Which biaxial strain in the (11-20) plane gives AlGaBAs3 (P3m1) a density of 4.577 g/cm³ within 0.010 g/cm³? Calculations with WC in GPAW answer this. No settings other than 0, +1, +2 and +3 % can be run.

We start at 0 % and obtain 4.639 g/cm³. The current value is too high. It is known that stretching a crystal usually lowers its density. Accordingly, +2 % comes next and yields 4.508 g/cm³. A straight line through the last two runs reaches the target at about +0.9 %. The nearest available setting is +1 %, which gives 4.574 g/cm³. That matches the target of 4.577 g/cm³ within the tolerance, and the search stops here.